**Matching a target effective electron mass within crystals of three elements**

Question: which of 13 crystals of three elements reaches an effective electron mass of 0.07 mₑ, within 0.01 mₑ? I answer it one calculation at a time, with PW91 in PySCF. All structures had been relaxed with PBEsol first.

Earlier calculations give the band gap of each candidate:

| candidate | structure | band gap (eV) |
|---|---|---|
| Al2SbAs | P3m1 | 0.341 |
| Si5SnC6 | P3m1 | 0.891 |
| SrTiO3 | cubic perovskite | 1.825 |
| CdZnS2 | P3m1 | 1.406 |
| HfGeO4 | Cmmm | 1.599 |
| Zn2SeS | P3m1 | 1.450 |
| YGaP2 | P3m1 | 0.749 |
| Al3SbAs2 | P3m1 | 0.740 |
| ZnCdTe2 | P3m1 | 0.759 |
| Zn3CdS4 | P3m1 | 1.614 |
| ZnCdSe2 | P3m1 | 0.731 |
| Si3PbC4 | P3m1 | 0.498 |
| SiSnC2 | P3m1 | 0.904 |

I rely on a trend seen in earlier results for crystals of three elements: a larger band gap usually means a larger effective electron mass. Al3SbAs2 comes first. It gives 0.11 mₑ. Too high. Moving to a smaller band gap, the next choice is ZnCdSe2 (0.731 eV), which yields 0.08 mₑ. That is the crystal sought. I needed two runs to find it.